Which of 11 crystals that contain cadmium has a Young's modulus of 77.9 GPa, within 1.0 GPa? The Young's modulus is calculated one candidate at a time with Stillinger-Weber in LAMMPS 22 Jul 2025. The volume per atom of each candidate is known from earlier calculations:

| candidate | structure | volume per atom (Å³) |
|---|---|---|
| Cd4Te2SeS | Amm2 | 29.93 |
| Cd2SeS | Pmn2_1 | 26.23 |
| ZnCdHgSe3 | Imm2 | 26.08 |
| Cd4Hg4TeSe4S3 | R3m | 27.50 |
| Zn2CdHg3Te6 | P3m1 | 31.81 |
| Cd4TeSeS2 | Pmm2 | 27.65 |
| Zn2CdSe3 | P3m1 | 24.30 |
| Zn2CdHgS4 | P1 | 22.26 |
| Zn8Cd2TeSeS8 | Pm | 21.98 |
| Zn2Cd2HgSeS4 | Cm | 23.46 |
| Zn5CdSe2S4 | Cm | 21.69 |

Earlier results for crystals that contain cadmium show that those with a larger volume per atom mostly have a lower Young's modulus. This guides the choice.

1. The first candidate is Cd4Te2SeS. Its Young's modulus comes out at 64.7 GPa.
2. To bring the value up, a crystal with a smaller volume per atom is chosen. This is Cd2SeS (26.23 Å³), which gives 89.2 GPa.
3. The linear estimate for the volume per atom is about 27.94 Å³. Cd4TeSeS2 comes closest among the remaining candidates, at 27.65 Å³. Result: 78.4 GPa.

This crystal is the one that was looked for.